Here the task is to find which pressure gives Ti2VCu3 (P3m1) a density of 7.25 g/cm³, within 0.02 g/cm³, and AM05 calculations in SIESTA do the work. Keep in mind, though, that runs are possible at 0, 2, 4, 6 and 8 GPa and nowhere in between.

First we try 0 GPa. That gives 7.06 g/cm³.

The value so far is too low, and since pressure raises the density, the next setting to try is 4 GPa, which gives 7.25 g/cm³. That result is within the tolerance, and the search ends.